### Looking through crystals that contain phosphorus for a given minimum optical phonon frequency

I used LDA in GPAW 26.7.0 to find which of 9 crystals that contain phosphorus reaches a minimum optical phonon frequency of 88 cm⁻¹. The tolerance was 4 cm⁻¹, and each run covered one candidate.

I looked up the bulk modulus for each candidate in earlier calculations. The table below lists them.

```
candidate     structure  bulk modulus (GPa)
InBP2             P-4m2              106.82
GaBP2             P-4m2              124.16
Al2GaAs2P         I-4m2               80.78
Al3AsP2            P3m1               85.12
ZrCoP      half-Heusler              194.73
In4SbP3           P-43m               61.99
AlIn2As2P            Cm               69.86
GaAlP2             P3m1               91.25
GaAlP2            P-4m2               91.18
```

Earlier results for crystals that contain phosphorus show that those with a higher bulk modulus mostly have a higher minimum optical phonon frequency. I used that to choose among the candidates.

The search began with In4SbP3. That gives 55 cm⁻¹. The value is too low. Next came Al2GaAs2P, with a higher bulk modulus of 80.78 GPa. That gives 81 cm⁻¹. The linear estimate from the last two results points to a bulk modulus near 85.84 GPa. The closest remaining candidate is Al3AsP2, with 85.12 GPa. Its result is 76 cm⁻¹. With Al3AsP2, the rule of thumb failed. Other factors besides bulk modulus matter here. Being below the target, this calls for a candidate with a higher bulk modulus. GaAlP2 (P3m1), at 91.25 GPa, gives 87 cm⁻¹. That matches the target of 88 cm⁻¹. The search ends with this crystal, after four runs.